Calculations with HSE06@PBE in GPAW 26.7.0 determine the ionisation energy of 13 films with (010) faces, one at a time, until one comes to 6.01 eV, within 0.10 eV. The crystal structures were relaxed beforehand with PBEsol. Below is the band gap of each candidate, taken from earlier calculations.

| candidate | crystal structure | film | band gap (eV) |
|---|---|---|---|
| Si3GeBr(010) | – | 13 Å, H-capped, Br at the surface | 1.07 |
| GaAlP2(010) | Pmc2_1 | 6.7 Å | 2.52 |
| Al3Ga2InAs6(010) | Cm | 6.1 Å | 0.84 |
| K3S2Cl3O7(010) | – | 8 Å, S at the surface | 4.72 |
| InAlN2(010) | Pmc2_1 | 17.3 Å | 2.16 |
| BaPCl(010) | Cc | 4.7 Å | 2.03 |
| Pb5SeS4(010) | Immm | 5.9 Å | 1.98 |
| SiO2(010) | Cc | 13.1 Å | 3.57 |
| Al3Ga2As2P3(010) | Cm | 7.8 Å | 1.93 |
| MgZn2CdO4(010) | Cm | 5.0 Å | 3.12 |
| AlGaIn3P5(010) | Cm | 6.0 Å | 1.17 |
| ZnCd3Se4(010) | Cm | 8.4 Å | 2.49 |
| BaSnS2(010) | P2_1/c | 18.0 Å | 2.35 |

Earlier data on films with (010) faces show that the ionisation energy is mostly higher where the band gap is larger. This holds for films with (010) faces and directs the search. First, Al3Ga2InAs6(010) is calculated: 5.58 eV. Since the value is below the target, AlGaIn3P5(010) is chosen for its larger band gap of 1.17 eV. Its result is 5.77 eV. By a straight line through the two latest results, the target lies near a band gap of 1.59 eV. The nearest remaining candidate is Al3Ga2As2P3(010), with 1.93 eV, which gives 5.88 eV. The last two results, joined by a straight line, point to a band gap of about 2.83 eV. MgZn2CdO4(010), at 3.12 eV, is the closest left and gives 7.06 eV. Linear estimation places the target at a band gap near 2.06 eV. Among the candidates left, BaPCl(010) lies nearest, at 2.03 eV, and its result is 4.20 eV. A linear estimate from the last two results gives a band gap of about 2.72 eV. Of the remaining candidates, GaAlP2(010) (2.52 eV) is closest. It yields 5.96 eV. This is the crystal sought. The search took six runs.